The volume per atom of LiAsF6 (R-3) as a function of biaxial strain in the (0001) plane

For LiAsF6 (R-3), which biaxial strain in the (0001) plane brings the volume per atom to 12.07 Å³, give or take 0.03 Å³? We find out by running PBEsol in SIESTA. Keep in mind that the runs are limited to -1.6, -0.8, 0, +0.8 and +1.6 %.

A first run at 0 % comes out at 11.79 Å³. We are too low at the moment. Recall that stretching a crystal usually gives it more volume. Following that, we try +1.6 % next, which gives 12.08 Å³.

This lands close enough to 12.07 Å³, and we stop. Interpolated between the runs, the setting for exactly 12.07 Å³ comes out near +1.545 %.